# How the biaxial strain in the (001) plane can bring Li (bcc) to a wanted strain normal to the plane

In this section I look for the biaxial strain in the (001) plane that brings the strain normal to the plane of Li (bcc) to 3.022 %, within 0.300 %, with calculations done in the unnamed code at the PBEsol level. Only the settings -1.6, -0.8, +0.8 and +1.6 % were available for the runs.

At +1.6 %, the first calculation gives -3.578 %. It is known that a crystal that is stretched in a plane usually gets thinner across it. As the current value was too low, this pointed towards +0.8 %, and that run returned -1.921 %. A linear estimate from the last two runs puts the target near -1.59 %, so I chose the nearest available setting, -1.6 %, where the result is 3.182 %. Since this result lies within the tolerance, the search was complete after three runs.